This section searches 11 crystals of three elements for a minimum direct gap of 2.71 eV ± 0.20 eV. Calculations use HSE06+D3(BJ) in the unnamed code, one candidate at a time. All structures had been relaxed beforehand using PBE. Each candidate is listed with its known mean atomic mass.

| candidate | mean atomic mass (u) |
|---|---|
| AlAgO2 (R-3m) | 41.71 |
| Rb6BiAs (P4/mmm) | 99.59 |
| Si4GeC5 (P3m1) | 24.50 |
| Zr3SiO8 (Pmm2) | 35.81 |
| ZnCdTe2 (R3m) | 108.25 |
| LuTaO4 (C2/c) | 69.99 |
| BaSnS3 (P6_3/mmc) | 70.44 |
| Na4LiH5 (I4/mmm) | 10.39 |
| GaCuO2 (P6_3/mmc) | 41.32 |
| Hf3TiS8 (Pmm2) | 69.98 |
| LiAlO2 (R-3m) | 16.48 |

In earlier results for crystals of three elements, mean atomic mass and minimum direct gap mostly move in opposite directions: a higher mean atomic mass means a smaller minimum direct gap. This informs which candidate is tried.

1. For Zr3SiO8, the first candidate, the calculation gives 4.37 eV.
2. Too high. Next candidate with a higher mean atomic mass: Hf3TiS8 (69.98 u), result 2.02 eV.
3. The result falls short of the target. The next choice, AlAgO2, has a lower mean atomic mass of 41.71 u and gives 3.10 eV.

Status: no match. Expected mean atomic mass range, from the results so far and the search rule: 41.71 u to 69.98 u. Untried candidates in that range: none. Closest result: AlAgO2, with 3.10 eV.